At which strain along [010] under uniaxial stress does Si2GeSnO8 (P2/m) reach a volume per atom of 9.599 Å³, within 0.005 Å³? We settle this with PBE calculations done in VASP 6.6.1. The calculations can be done at 0, +1, +2 and +3 % and at no other settings.

A first run at 0 % yields 9.527 Å³. Our current value was too low. Physics helps here: stretching a crystal usually gives it more volume. That fixes the side of the next setting, +1 %, and the run there gave 9.561 Å³. From a linear estimate through the last two points, the target lies near +2.1 %. We ran the closest available setting, +2 %, and obtained 9.596 Å³. This lies close enough to the target value of 9.599 Å³, so no further runs are needed.

All runs mentioned above appear in the table below, in the same order in which they were made.

<table>
<tr><th>strain (%)</th><th>volume per atom (Å³)</th></tr>
<tr><td>0</td><td>9.527</td></tr>
<tr><td>1</td><td>9.561</td></tr>
<tr><td>2</td><td>9.596</td></tr>
</table>